### Exercise: choosing from crystals of space group Pm by mean nearest-neighbour distance

Out of 12 crystals of space group Pm, the aim was to find one with a mean nearest-neighbour distance of 2.480 Å, allowing 0.020 Å. Candidates were calculated one after another with PET-OMat-S in UPET 0.3.1. The mean atomic mass of each candidate was already known and was listed in the table below.

| candidate | mean atomic mass (u) |
|---|---|
| La2ScTiO6 | 46.7 |
| Al2In2As3P | 67.4 |
| NbCrW2AsP | 103.1 |
| Ti2NiWSi4 | 56.3 |
| Pt4SiGe3 | 128.3 |
| ZnAl2GeN4 | 31.0 |
| HfSi3Ge2N8 | 37.1 |
| Ti2Pt2Si3Ge | 80.3 |
| Ga5In3P8 | 58.8 |
| FeNiP | 48.5 |
| Al3InAs3P | 56.4 |
| Ni2Pd2Si3Sn | 66.6 |

Earlier data on crystals of space group Pm showed a higher mean atomic mass mostly paired with a larger mean nearest-neighbour distance. The next candidate was chosen with this in mind.

We began with FeNiP and obtained 2.222 Å.

The value lay below the target, so the search moved to a higher mean atomic mass. For Ti2Pt2Si3Ge, with 80.3 u, the calculation gave 2.509 Å.

A straight line through the last two results put the target at a mean atomic mass of about 77.1 u. Of the remaining candidates, Al2In2As3P came nearest, at 67.4 u, and gave 2.490 Å.

With the value inside the tolerance around the target of 2.480 Å, this crystal was the answer, found after three runs.